The candidates are 9 crystals of two elements. The goal is a maximum zone-centre phonon frequency without LO shift of 685.63 cm⁻¹, within 8.00 cm⁻¹. Each candidate is calculated separately with LDA in CP2K. The table below gives the known mean atomic mass of each candidate.

| candidate | structure | mean atomic mass (u) |
|---|---|---|
| CdS | wurtzite | 72.23 |
| Sc2O3 | C2/m | 27.58 |
| ZrC | rock salt | 51.62 |
| InS | R3m | 73.44 |
| TeSe3 | P4/mmm | 91.13 |
| Si2Ge | Imm2 | 42.93 |
| Al2Cu | P-3m1 | 39.17 |
| CaSi2 | CdI2 type | 32.08 |
| GaSe | P-6m2 | 74.35 |

Earlier results for crystals of two elements show that those with a higher mean atomic mass mostly have a lower maximum zone-centre phonon frequency without LO shift. This guides the choice of candidates. The search begins with CdS, which gives a maximum zone-centre phonon frequency without LO shift of 302.08 cm⁻¹. The target is higher than this result. The next choice is Sc2O3, whose mean atomic mass is lower, at 27.58 u. It gives 686.90 cm⁻¹. This crystal meets the tolerance. The search among candidates is complete.